The biaxial strain in the (001) plane giving a volume per atom of 11.946 Å³ ± 0.040 Å³ for YSc4N5 (C2/m) is sought. Runs are made with r2SCAN in VASP. The available settings are limited to -2, -1, 0, +1 and +2 %.

Run 1, at 0 %: 12.126 Å³.

Result so far: too high. It is known that stretching a crystal usually gives it more volume. Accordingly, −1 % was run next and gave 11.944 Å³.

This meets the target of 11.946 Å³ within the tolerance. No further runs were made.